At which strain along [100] under uniaxial stress does the transverse strain of BaZn2As2 (Pnma) come to -0.78 %, within 0.08 %? This question is addressed by LDA calculations performed with GPAW 26.7.0. The search is restricted to the discrete settings -3, -1.5, +1.5 and +3 %.

An initial run at +1.5 % yields -0.42 %.

The result to date is too high. It is established that a crystal that is stretched in one direction usually shrinks across it, so the search continues with +3 %, for which a value of -0.76 % is obtained.

The target is reproduced within the tolerance, and the search terminates at this point.